Finding the strain along [0001] under uniaxial stress that gives CoPd (WC type) the wanted minimum optical phonon frequency

Question: which strain along [0001] under uniaxial stress brings the minimum optical phonon frequency of CoPd (WC type) to 123.77 cm⁻¹, within 0.70 cm⁻¹? We use MACE-MPA-0 calculations in MACE to find out. Only the settings -1.5, -0.75, 0, +0.75 and +1.5 % can be used for the runs.

Run 1 is at 0 %. We get 125.12 cm⁻¹. The result is above the target. To find the direction, we run at -1.5 %. This gives 132.09 cm⁻¹. Wrong direction. We go to the other side, to +1.5 %, and get 118.34 cm⁻¹. The results at 0 % and +1.5 % bracket the target. Next we run at +0.75 %, between the two. It gives 121.70 cm⁻¹. The target 123.77 cm⁻¹ lies between the results for 0 % and +0.75 %. These two settings are neighbours. Neither result is within the tolerance. The closest is 0 %, with 125.12 cm⁻¹. A straight line between the two results reaches the target at about +0.30 %.